**Choosing the pressure for a set minimum optical phonon frequency in H4C9N2O (C2/m)**

Wanted is the pressure at which the minimum optical phonon frequency of H4C9N2O (C2/m) comes to 66.26 cm⁻¹, give or take 0.70 cm⁻¹. The answer comes from calculations with rVV10 in the unnamed code. Runs are possible only at 0, 1, 2 and 4 GPa.

The first run, at 0 GPa, gives 52.34 cm⁻¹. The first run used a setting at one end of the range. Its value was too low. Only settings on one side remain. The next run uses 1 GPa. It gives 58.25 cm⁻¹.

The linear estimate from the last two runs is about 2.4 GPa. The next run uses the nearest available setting, 2 GPa, and gives 61.46 cm⁻¹. A linear estimate from the last two runs puts the target at about 3.5 GPa. The closest setting on offer is 4 GPa. It gives 66.17 cm⁻¹. The result is close enough to the target. No further runs are needed.